Search among crystals of space group P-3m1 for a set density

Which of 10 crystals of space group P-3m1 has a density of 7.325 g/cm³, within 0.100 g/cm³? We calculate the density one candidate at a time with MACE-MPA-0 in MACE.

For every candidate, the mean atomic mass is known beforehand and given below.

| candidate | mean atomic mass (u) |
|---|---|
| SnPb2Se3 | 128 |
| Li2AlGaO4 | 22 |
| EuCd2SbAs | 115 |
| SrNb2Pb3O9 | 69 |
| Sc5InN6 | 35 |
| CaMg2Bi2 | 101 |
| Al2GaIn3O9 | 41 |
| LuScTi2O6 | 41 |
| CdSnPb4Te6 | 152 |
| Ca4Nb2O9 | 33 |

For crystals of space group P-3m1, earlier results link a higher mean atomic mass to a higher density in most cases. Candidates are picked with this in mind.

We begin with Ca4Nb2O9, which gives 3.675 g/cm³.

The value is short of the target, so we pick CdSnPb4Te6, whose mean atomic mass is higher at 152 u. The calculation gives 7.480 g/cm³.

Too high. The next choice is SnPb2Se3, whose mean atomic mass of 128 u is lower, and its result is 7.260 g/cm³.

That meets the target of 7.325 g/cm³ within the tolerance. The search ends here, after three runs.